# Minimum direct gap of crystals of two elements and selection of a candidate

The aim is to identify which of 13 crystals of two elements has a minimum direct gap of 3.6 eV, within 0.2 eV. The minimum direct gap is calculated for one candidate at a time with BEEF-vdW in VASP. The table below lists the candidates together with their mean atomic mass, which is available beforehand.

| candidate | mean atomic mass (u) |
|---|---|
| SiO2 (I-42d) | 20.03 |
| InO (I4/mmm) | 65.41 |
| CaTe (zinc blende) | 83.84 |
| BiO2 (C2/c) | 80.33 |
| MgO (rock salt) | 20.15 |
| Y2O3 (P-3m1) | 45.16 |
| TiO2 (rutile) | 26.62 |
| Si7Ge (R3m) | 33.65 |
| CdS (P4_2/mnm) | 72.23 |
| MgS (P4_2/mnm) | 28.18 |
| La2O3 (R-3) | 65.16 |
| AlO (I4/mmm) | 21.49 |
| YN (rock salt) | 51.46 |

Among crystals of two elements, a higher mean atomic mass has mostly been found together with a smaller minimum direct gap in earlier results, and the search is guided accordingly.

TiO2 was calculated first and yielded 1.8 eV.

Being below the target, the result points to a lower mean atomic mass. For SiO2 (mean atomic mass 20.03 u), the calculation gave 5.7 eV.

Joining the last two results by a straight line, the target corresponds to a mean atomic mass of approximately 23.58 u. The calculation for AlO, the nearest remaining candidate at 21.49 u, gave 3.5 eV.

The result lies within the tolerance, and the crystal is taken as the one that was looked for.